We want a crystal with a density of states near the Fermi level of 1.015 states/eV per atom, to within 0.030 states/eV per atom, from a list of 10 films with (101) faces that contain copper. The calculations, with r2SCAN in the unnamed plane-wave code, go one candidate at a time. Here is the mean nearest-neighbour distance for each candidate, as found in earlier calculations.

```
candidate        crystal structure                    film  mean nearest-neighbour distance (Å)
Ba2LuCu3O6(101)             P4/mmm                   3.6 Å                               1.9949
Cu2Ag3(101)                 P4/nmm                   8.4 Å                               2.6325
Th4CuAu(101)                     –  9 Å, Au at the surface                               2.9686
Al3CuRu2(101)               P4/mmm                  11.4 Å                               2.4975
CuO(101)                  P4_2/mmc                   5.1 Å                               1.8354
TiCu(101)                   P4/nmm                  16.6 Å                               2.5610
Ba2YCu3O6(101)              P4/mmm                   3.7 Å                               2.0009
Th4ZnCu(101)                     –  9 Å, Zn at the surface                               2.9754
Th4CuAg(101)                     –  9 Å, Ag at the surface                               2.9593
Sc3AlCu2(101)               P4/mmm                   9.2 Å                               2.7434
```

Earlier results for films with (101) faces that contain copper show that those with a larger mean nearest-neighbour distance mostly have a higher density of states near the Fermi level as well. This trend guides the choice among the candidates. The calculation for CuO(101), the first candidate, gives 0.572 states/eV per atom. The result is below the target. Turning to a crystal with a larger mean nearest-neighbour distance, we pick Al3CuRu2(101) (2.4975 Å) and get 0.399 states/eV per atom. Against expectation, the result for Al3CuRu2(101) is further from the target than before. The mean nearest-neighbour distance is only part of the story, and the search proceeds. To bring the value up toward the target, we take Th4ZnCu(101), with a larger mean nearest-neighbour distance of 2.9754 Å. Its result is 1.258 states/eV per atom. Joining the last two results with a straight line points to a mean nearest-neighbour distance near 2.8402 Å. The closest remaining candidate is Sc3AlCu2(101), at 2.7434 Å, which yields 1.021 states/eV per atom. The value now falls within the accepted range around the target, so this is the crystal the search was after.